## Choice of strain along [0001] under uniaxial stress for a target volume per atom in HfSe2 (CdI2 type)

Task: find the strain along [0001] under uniaxial stress that brings the volume per atom of HfSe2 (CdI2 type) to 25.5 Å³ (tolerance 0.1 Å³). Method: rev-vdW-DF2, program: VASP. Admissible settings: -1.5, 0, +1.5 and +3 %. No intermediate values can be computed.

Starting at +1.5 % gives 25.2 Å³. The last result is too low, and stretching a crystal usually gives it more volume. Accordingly, +3 % is tried next. It yields 25.5 Å³. The result lies within the tolerance, and the search stops here, after two runs.